The search covers 13 crystals that contain nickel, looking for a density of 3.045 g/cm³ give or take 0.400 g/cm³. Each candidate is calculated in turn, with PBE in VASP. Known in advance for every candidate is its mean atomic mass, given here.

```
candidate           mean atomic mass (u)
FeNi3 (Cu3Au type)                 57.98
FeNi2Si (Heusler)                  50.33
In2NiPd (P2_1/m)                   98.69
NiCuAgSn (Pmn2_1)                  87.20
Al3Ni2Ru (P-3m1)                   49.90
AlNi2Sb (Pmm2)                     66.53
Co3Ni3Sn2 (Pmm2)                   73.79
NiSi3P4 (I-42m)                    33.36
Zn2NiPd (Pmmm)                     73.97
HfNiF6 (Fm-3m)                     43.90
Ta4CoNi (I422)                    140.24
NiCu3Pt2 (P-3m1)                  106.58
FeCo2Ni2Ru (Pm)                    65.36
```

For crystals that contain nickel, earlier results link a higher mean atomic mass with a higher density in most cases. That trend steers the choice of candidate.

HfNiF6 is calculated first and gives 4.498 g/cm³.

Since the value is too high, NiSi3P4 is chosen for its lower mean atomic mass of 33.36 u. Its result is 3.133 g/cm³.

This is the crystal in question, and the search ends.